Task: find the pressure that brings the minimum direct gap of SrF2 (fluorite) to 8.040 eV (tolerance 0.020 eV). Method: r2SCAN, program: VASP 6.6.1. Runs can be carried out at 0, 2, 4, 6 and 8 GPa and at no other setting.

At 0 GPa, the first run yields 7.672 eV. The first run lies at a limit of the range, and its result is too low. Only one direction is left. The run at 2 GPa gives 7.806 eV. From the last two runs, a straight line puts the target near 5.5 GPa. Taking the closest setting, 6 GPa, gives 8.039 eV. This meets the target 8.040 eV within the tolerance. The search ends, having taken three runs.